### A survey of crystals of space group P4/mmm that contain copper for a target maximum zone-centre phonon frequency without LO shift

Calculations with LAMMPS, using EAM, are performed candidate by candidate in order to find which of 11 crystals of space group P4/mmm that contain copper has a maximum zone-centre phonon frequency without LO shift of 277.7 cm⁻¹, within 4.0 cm⁻¹.

The following table lists the known mean atomic mass of all candidates.

| candidate | mean atomic mass (u) |
|---|---|
| Co2NiCu3 | 61.2 |
| Ti2AlCu | 46.6 |
| Zr2CuPt | 110.3 |
| FeCu | 59.7 |
| Cu5Ag | 70.9 |
| Co7Cu | 59.5 |
| FeCu3 | 61.6 |
| Al6CuPt | 52.6 |
| ZrCu2Pd | 81.2 |
| NiCu2Ag | 73.4 |
| CuAgPt2 | 140.4 |

In earlier results for crystals of space group P4/mmm that contain copper, the mean atomic masses and maximum zone-centre phonon frequencies without LO shift have mostly moved in opposite directions, a higher mean atomic mass usually meaning a lower maximum zone-centre phonon frequency without LO shift. The selection follows this pattern.

The first candidate is ZrCu2Pd, whose maximum zone-centre phonon frequency without LO shift comes out at 261.7 cm⁻¹. This is too low, so a crystal with a lower mean atomic mass is taken next: Cu5Ag, whose mean atomic mass is 70.9 u. It gives 250.3 cm⁻¹. That Cu5Ag moves the result away from the target indicates that the mean atomic mass is only a partial guide. The search is continued. The next candidate, Al6CuPt, has a lower mean atomic mass, namely 52.6 u, since the last result was too low. Its value is 308.6 cm⁻¹. A linear estimate places the target at a mean atomic mass of about 62.3 u, and the remaining candidate nearest to it is FeCu3, whose mean atomic mass is 61.6 u. Its result is 276.8 cm⁻¹. The result agrees with the target of 277.7 cm⁻¹ to within the tolerance, so this crystal is the one required.